### Biaxial strain in the (001) plane and the static permittivity of GeO2 (rutile): locating a target value

The task is to find the biaxial strain in the (001) plane at which GeO2 (rutile) has a static permittivity of 14.97. A deviation of 0.08 is allowed. Each run is a calculation with PBEsol, done in the unnamed code. The runs can be done at -1, -0.5, 0, +0.5 and +1 %. No other settings are possible.

At 0 %, the first calculation gives 14.11. Too low. With one point we cannot tell which way to move. So we try −1 %. The result is 13.49.

Draw a straight line through the last two results. It meets the target near +1.39 %. We run at +1 %, the closest setting. The result is 15.02. This value is close enough to the target of 14.97. The search stops here.